The workflow varies the pressure for Sr2ZrTiO6 (I4/m). It stops when the calculated lattice parameter c is within 0.0040 Å of 8.1024 Å. All runs use PBE in CP2K. The available settings are limited to 0, 1.5, 3 and 6 GPa.

Run one uses 0 GPa. It yields 8.1750 Å. The value so far is too high. Since pressure usually shortens the lattice parameters, the next setting is taken from the side this points to. That setting is 3 GPa. It gives 8.1369 Å. A linear estimate from the last two runs puts the target near 5.7 GPa. The closest setting that can be used is 6 GPa. It gives 8.1023 Å. The target of 8.1024 Å is reached within the tolerance. The search stops after three runs.

The following table summarizes every run. Rows follow the order in which the runs were made.

```
pressure (GPa)   c (Å)
0               8.1750
3               8.1369
6               8.1023
```